We had 14 crystals with the Heusler structure and wanted one with a density of 9.89 g/cm³, give or take 0.20 g/cm³. Each candidate took its own EAM calculation in LAMMPS, one after the other. We already had the mean atomic mass for each candidate, as the table below shows.

| candidate | mean atomic mass (u) |
|---|---|
| TaCo2Ag | 101.7 |
| CuAgAu2 | 141.3 |
| CoW2Mo | 130.6 |
| Al2CoPt | 77.0 |
| Ta2CoMo | 129.2 |
| CoAg2Pb | 120.5 |
| TiTaFe2 | 85.1 |
| Fe2CoNi | 57.3 |
| FeCoNi2 | 58.0 |
| TiCu2Ag | 70.7 |
| TaAlCo2 | 81.4 |
| Al2NiPt | 76.9 |
| TiNi2Pt | 90.1 |
| AlCu2Au | 87.8 |

Among crystals with the Heusler structure, earlier results showed a higher mean atomic mass mostly going with a higher density, and that guided which candidate we picked.

We started with CoAg2Pb, which gave 10.65 g/cm³.

It was too high, so we went for a crystal with a lower mean atomic mass. That was TaCo2Ag, at 101.7 u, and it came out at 12.00 g/cm³.

Against the rule, TaCo2Ag ended up further from the target, a reminder that mean atomic mass was not everything. We carried on. To bring the value down, the next pick had a lower mean atomic mass. It was Al2CoPt, whose mean atomic mass was 77.0 u, and the result was 9.32 g/cm³.

Joining the last two results with a straight line, we put the target at a mean atomic mass of roughly 82.3 u. We took TaAlCo2, the closest one left at 81.4 u, and got 9.86 g/cm³.

That matched 9.89 g/cm³, which made this the crystal we had been after.